The search covers 9 crystals of space group I-4m2 for a bulk modulus of 62.24 GPa ± 6.00 GPa. Each candidate is calculated separately with PET-OMat-S in UPET 0.3.1. The mean nearest-neighbour distance of each candidate is known from earlier calculations and is listed below.

\begin{tabular}{lr}
\hline
candidate & mean nearest-neighbour distance (Å) \\
\hline
NbMnC & 2.030 \\
TaSi2C3 & 1.939 \\
Ga5In3Sb8 & 2.735 \\
Al3Ga2SbAs4 & 2.514 \\
GaIn2Bi3 & 2.895 \\
VMnC & 1.930 \\
TaMnC & 2.031 \\
TaCoNiSi2 & 2.349 \\
GaCu4AsO8 & 1.847 \\
\hline
\end{tabular}

For crystals of space group I-4m2, earlier results link a larger mean nearest-neighbour distance to a lower bulk modulus in most cases. This trend guides which candidate comes next. The search starts with TaMnC: bulk modulus is 99.81 GPa. TaCoNiSi2 follows, chosen for its larger mean nearest-neighbour distance of 2.349 Å. Result: 199.39 GPa. TaCoNiSi2 shifted the value the wrong way. Mean nearest-neighbour distance does not account for everything here. To bring the value down, Ga5In3Sb8 (mean nearest-neighbour distance 2.735 Å, so larger) is tried: 39.82 GPa. Al3Ga2SbAs4 follows, chosen for its smaller mean nearest-neighbour distance of 2.514 Å. Result: 59.72 GPa. Al3Ga2SbAs4 gives 59.72 GPa, which meets 62.24 GPa. Total: four runs.